# Worked exercise: searching crystals that contain magnesium for a given band gap

The task is to find, among 13 crystals that contain magnesium, a crystal with a band gap of 2.775 eV, within 0.100 eV. The band gap is computed for one candidate after another, using PBEsol in VASP 6.6.1. Before starting, we collect the formation energy of each candidate. These results come from earlier calculations and appear in the table below.

```
candidate    structure  formation energy (eV/atom)
MgZn5Al4N8          C2                     -0.6338
Mg2Cd3Ag3        P-6m2                     -0.1517
K2MgO2            Immm                     -1.5936
Mg4Ag4SbAs3      P-43m                     -0.2297
MgAl4SnN6           Cm                     -1.1499
MgZn2Se2S        I-4m2                     -0.8728
MgAlNO          Pmc2_1                     -2.0374
Mg2CrSO8          Amm2                     -2.1366
MgAg5P          P4/mmm                     -0.0174
MgIn2O4         I4/mmm                     -1.5555
Mg3Zn3In4N8         C2                     -0.0928
MgZn2Se2S       Cmc2_1                     -0.8973
MgPb4Te3Se2      I-4m2                     -0.3391
```

Earlier results give us a guide for crystals that contain magnesium. In them, the formation energy and the band gap mostly move in opposite directions. So a higher formation energy points to a smaller band gap.

1. The search begins with MgPb4Te3Se2, which gives 0.431 eV.
2. This is too low. So we choose a crystal with a lower formation energy: MgAlNO, with -2.0374 eV/atom. It gives 2.745 eV.

The result agrees with the target 2.775 eV within the tolerance. The search ends with this crystal after two runs.